PET-OMAD-S calculations in UPET are used to find the share of Te replaced by Se at which the formation energy of LiZnPTe4 (I-4) equals −0.4005 eV/atom to within 0.0200 eV/atom. Runs are available at 0, 25, 50, 75 and 100 % and at no other settings.

A first calculation at 50 % returns −0.3273 eV/atom.

The result is higher than wanted. Which way to move is not yet known from one run, so the next calculation is at 0 %. It gives −0.1748 eV/atom.

The linear estimate from the last two runs is about 74 %. The nearest setting we can use is 75 %, and it gives −0.4056 eV/atom.

With this result inside the tolerance, we stop after three runs.